Using PET-OMat-S in UPET, we calculate the density of Li2Ag2Sn2Sb3As (Fmm2) at several settings of the biaxial strain in the (100) plane, looking for the one that gives 5.64 g/cm³ within 0.01 g/cm³. Runs are available at -2.4, -1.6, -0.8 and 0 % and at no other settings.

Starting at 0 %, the calculation returns 5.54 g/cm³. It helps to recall that stretching a crystal usually lowers its density. With the value too low, this points us toward −1.6 %, which gives 5.63 g/cm³. This is within the tolerance of the target, so the search ends here after two runs.